Screening crystals that contain gallium for a target band gap

The search covers 14 crystals that contain gallium and stops at one whose band gap is 2.045 eV, within 0.100 eV. Calculations use SCAN in VASP, one candidate per run. A prior relaxation with PBE provided the crystal structures for these calculations.

For all candidates, the mean atomic mass is known beforehand:

```json
[
  {"candidate": "Ga3BSb4 (R3m)", "mean atomic mass (u)": 88.38},
  {"candidate": "Ga3In (P6_3/mmc)", "mean atomic mass (u)": 81.00},
  {"candidate": "GaInAsP (R3m)", "mean atomic mass (u)": 72.61},
  {"candidate": "ScGaN2 (Pmc2_1)", "mean atomic mass (u)": 35.67},
  {"candidate": "GaInBiAs (R3m)", "mean atomic mass (u)": 117.11},
  {"candidate": "AlGa6Sb7 (Cm)", "mean atomic mass (u)": 92.69},
  {"candidate": "AlGa3O6 (R3)", "mean atomic mass (u)": 33.21},
  {"candidate": "GaIn4As5 (Imm2)", "mean atomic mass (u)": 90.36},
  {"candidate": "Ga2S3 (Cc)", "mean atomic mass (u)": 47.13},
  {"candidate": "GaIn3Sb3N (Pmm2)", "mean atomic mass (u)": 99.18},
  {"candidate": "AlGaIn3N5 (R3m)", "mean atomic mass (u)": 51.12},
  {"candidate": "Sc2GaInN4 (P1)", "mean atomic mass (u)": 41.31},
  {"candidate": "AlGa2As2P (Imm2)", "mean atomic mass (u)": 57.87},
  {"candidate": "Y3Sc2GaN6 (P4mm)", "mean atomic mass (u)": 42.53}
]
```

In crystals that contain gallium, the band gap is mostly smaller when the mean atomic mass is higher, as earlier results show. The search uses this trend to pick candidates.

The first candidate is GaIn3Sb3N, with a band gap of 0.000 eV.

To raise the result, the search moves to a lower mean atomic mass, choosing AlGaIn3N5 (51.12 u). Its result is 0.329 eV.

Since the value is below the target, a crystal with a lower mean atomic mass is chosen next. This is AlGa3O6, at 33.21 u, and it gives 3.612 eV.

Drawing a straight line through the last two results places the target near a mean atomic mass of 41.76 u. Next is Sc2GaInN4 (41.31 u), which gives 2.080 eV.

That is within the tolerance, which ends the search with this crystal.